# Young's modulus across crystals of space group P4/nmm: looking for a match to the target

Which of 10 crystals of space group P4/nmm has a Young's modulus of 39.24 GPa, within 2.00 GPa? The Young's modulus was calculated with PET-OMat-S+D3(BJ) in UPET 0.3.1, one candidate at a time. Earlier calculations give the following values of mean nearest-neighbour distance for the candidates.

```
candidate  mean nearest-neighbour distance (Å)
ZnSe                                     2.520
RbMgSb                                   3.172
Bi2Se2O                                  2.593
KCdP                                     2.923
CsCdP                                    2.996
CsMgSb                                   3.214
RbCdP                                    2.960
PbO                                      2.341
Bi2S2O                                   2.509
SrCaH4                                   2.406
```

Earlier results for crystals of space group P4/nmm show that those with a larger mean nearest-neighbour distance mostly have a lower Young's modulus. This guides the choice of the next candidate. The first candidate is CsMgSb, whose Young's modulus comes out at 30.63 GPa. Since the value is too low, the next candidate should have a smaller mean nearest-neighbour distance. That is CsCdP, at 2.996 Å, and it yields 40.09 GPa. That settles it. This crystal is the one looked for, after two runs in total.